Finding the biaxial strain in the (0001) plane for a set in-plane stress in C (P6_3/mmc)

Runs with GFN1-xTB in tblite 0.8.0 determine the biaxial strain in the (0001) plane at which C (P6_3/mmc) has an in-plane stress of 14.09 GPa, within 2.00 GPa. Runs are possible at -1, -0.5, +0.5 and +1 % only.

Starting at -0.5 %, the calculation gives -7.72 GPa. The value so far is too low. Since more stretching needs more tensile stress, the search moves to +0.5 %, which gives 7.32 GPa. By a linear estimate from the last two runs, the target lies at about +0.95 %. At the nearest setting, +1 %, the result is 14.27 GPa. This meets the target of 14.09 GPa within the tolerance, so no further run follows.